Target: a Fermi velocity of 3.332 ×10⁵ m/s ± 0.020 ×10⁵ m/s for TiTaRu2 (P4/mmm). Parameter varied: strain along [001] under uniaxial stress. Method: PBEsol, GPAW 26.7.0. Only the settings -1, 0, +1 and +2 % are available for the calculations.

Run 1, at 0 %, gives 3.150 ×10⁵ m/s. The value falls short of the target, and one run does not show which way to go, so -1 % is tried next. It gives 3.000 ×10⁵ m/s. A straight line through the last two runs reaches the target at about +1.2 %. The nearest available setting is +1 %, which gives 3.319 ×10⁵ m/s. The result agrees with the target of 3.332 ×10⁵ m/s to within the tolerance, so the search is complete after three runs.